### Finding the biaxial strain in the (10-10) plane that gives ZnHg4S5 (R3m) the wanted density

We look for the biaxial strain in the (10-10) plane that gives ZnHg4S5 (R3m) a density of 7.02 g/cm³, within 0.01 g/cm³. Each run is a PBE+D3 calculation in SIESTA. You can run the calculation at -2.4, -1.6, -0.8 and 0 %, but at no other setting.

First we calculate at 0 %. This gives 6.91 g/cm³. With -1.6 % we get 6.98 g/cm³. We chose this setting because the last value was too low and stretching a crystal usually lowers its density. A straight line through the last two runs reaches the target at about -2.51 %. The nearest available setting is -2.4 %. It gives 7.02 g/cm³. That meets the target of 7.02 g/cm³. No more runs are needed.